We look for the share of F replaced by H that brings the onset of strong absorption of CaF2 (fluorite) to 3.5 eV, with a tolerance of 0.2 eV, using PBEsol calculations in GPAW 26.7.0. Calculations can only be run at the following settings: 0, 37.5, 50 and 87.5 %.

The first calculation is made at 50 % and gives 4.9 eV. That value is too high, but a single run does not show in which direction to move. A second run at 87.5 % gives 3.6 eV. This result is close enough to the target, so no further runs are needed.